Matching a target minimum direct gap across sheets that contain selenium

Which of 10 sheets that contain selenium has a minimum direct gap of 1.19 eV, within 0.05 eV? We calculate the minimum direct gap one candidate at a time with rev-vdW-DF2 in VASP.

Previous calculations supply the mean nearest-neighbour distance for all candidates. We list them here.

| candidate | form | mean nearest-neighbour distance (Å) |
|---|---|---|
| ZrSe3 | single layer | 2.567 |
| W3MoSeS7 | single layer | 2.422 |
| Ga2InSe3 | single layer | 2.523 |
| Pt3Se4S2 | 2 layers | 2.455 |
| Ga4TeSeS2 | single layer | 2.446 |
| AlSe | single layer | 2.469 |
| W4Se7S | single layer | 2.499 |
| WMoTeSe3 | 2 layers | 2.572 |
| In2SeS | 2 layers | 2.577 |
| HgPbSe2 | single layer | 2.727 |

Earlier results for sheets that contain selenium suggest a rule of thumb. If the mean nearest-neighbour distance is larger, the minimum direct gap is mostly smaller, and this steers the search.

Our first calculation, for AlSe, yields 2.71 eV. The result is too high. Next comes HgPbSe2, whose mean nearest-neighbour distance is larger at 2.727 Å, and it yields 0.37 eV. This is too low, so we move to a crystal with a smaller mean nearest-neighbour distance: WMoTeSe3, with 2.572 Å. It gives 1.20 eV. This is the crystal we look for, and no further candidates are needed.